The maximum zone-centre phonon frequency without LO shift of Ba2TaBiO6 (Fm-3m) as the strain along [001] under uniaxial stress is varied

In this exercise we ask at which strain along [001] under uniaxial stress the maximum zone-centre phonon frequency without LO shift of Ba2TaBiO6 (Fm-3m) reaches 771.57 cm⁻¹, within 0.50 cm⁻¹. We answer the question with PBE calculations in VASP. Only -1.5, -0.75, 0, +0.75 and +1.5 % are available as settings for the runs, and any answer must be chosen from among them.

The first calculation, at 0 %, yields 776.64 cm⁻¹. That is above the target, but one point is not enough to know in which direction to move. A second run at +0.75 % gives 772.69 cm⁻¹.

The direction was right, the distance too small. Going on to +1.5 %, we get 770.15 cm⁻¹. Although the target of 771.57 cm⁻¹ lies between the results for +0.75 % and +1.5 %, which are neighbours among the available settings, neither result is close enough to count. The best we can report is +0.75 %, giving 772.69 cm⁻¹. Interpolating linearly between the two results suggests that the target would be reached at about +1.08 %.